At which biaxial strain in the (111) plane does the minimum direct gap of Li3ClO (Pm-3m) reach 4.864 eV, within 0.005 eV? I answered this with PBE calculations in SIESTA 5.4.2. The only settings available for runs are 0, +0.75, +1.5 and +2.25 %.

I began with 0 % and got 4.969 eV.

Since the starting setting was already an extreme one and the result was too high, I could only move in one direction. The next run, with +1.5 %, gives 4.905 eV.

A straight line through the last two runs reaches the target at about +2.46 %. The nearest setting available is +2.25 %, which gives 4.867 eV.

That is close enough to 4.864 eV, so I ended the search here.